We want to find the thickness of a film with (10-10) faces at which AlAs (wurtzite) has a surface energy of 0.612 J/m², within 0.005 J/m². To find it, we use calculations with PBE, carried out in GPAW 26.7.0. Calculations are available only at the following settings: 3.5, 7, 10.5 and 14 Å.

A first run at 3.5 Å yields 0.523 J/m². Since the first run already sat at one end of the range of settings and its value was too low, the remaining candidates all lie on one side of it. Of these, 7 Å comes next, and it gives 0.609 J/m². This is within the tolerance of the target, so the search ends here.